Goal for AlP (wurtzite): find the biaxial strain in the (0001) plane that gives a maximum zone-centre phonon frequency without LO shift of 452.1 cm⁻¹, to within 1.0 cm⁻¹. Runs are done in VASP 6.6.1 at the revPBE+D3(BJ) level. Runs can be done only at -1, 0, +1 and +2 %.

Starting at +2 %, the calculation gives 433.3 cm⁻¹.

Too low on the first run, which already used an extreme setting. The remaining choices all lie on one side. Trying 0 %: 451.4 cm⁻¹. Target reached, and the search ends after two runs.